## Searching crystals of three elements for a target band gap

Which of 13 crystals of three elements has a band gap of 0.856 eV, within 0.100 eV? The band gap is calculated with B1WC in VASP for one candidate at a time.

The table below lists the volume per atom of each candidate, taken from calculations made earlier.

| candidate | structure | volume per atom (Å³) |
|---|---|---|
| HgCdTe2 | P3m1 | 34.01 |
| ZnSnO3 | R3c | 11.09 |
| MgTiO3 | R-3 | 10.04 |
| Sn2TeS3 | R-3m | 25.27 |
| HgZnTe2 | P3m1 | 30.85 |
| InCuSe2 | I-42d | 23.98 |
| ScCuSe2 | I-42d | 23.64 |
| MgHfN2 | R-3m | 10.95 |
| ZrZnN2 | P3m1 | 12.04 |
| HfZnN2 | P3m1 | 11.77 |
| MgZrN2 | R-3m | 11.23 |
| MgHgTe2 | P3m1 | 33.58 |
| Sn2SeS3 | R-3m | 23.68 |

For crystals of three elements, previous results indicate that the band gap is mostly smaller where the volume per atom is larger. The search uses this to select candidates. First, HfZnN2 is calculated. Its band gap comes out as 3.399 eV. The result is too high. The next candidate therefore has a larger volume per atom: HgZnTe2, at 30.85 Å³, which gives 0.926 eV. This crystal is therefore the one sought, and the search ends.